## The biaxial strain in the (001) plane at which HfNbPb2O6 (P4/mmm) reaches the mean nearest-neighbour distance I was after

At which biaxial strain in the (001) plane does the mean nearest-neighbour distance of HfNbPb2O6 (P4/mmm) come to 2.204 Å, within 0.001 Å? I tried to answer this with PET-MAD-S 1.6 calculations in UPET 0.3.1. Only the following settings could be computed: -1.5, -0.75, 0, +0.75 and +1.5 %.

I began with 0 %, which gives 2.200 Å.

So far the value was too low. It is well established that stretching a crystal usually moves its atoms apart, so the next setting to try was +0.75 %, and it gave 2.204 Å. That is close enough to the target of 2.204 Å, so the search ends after two runs.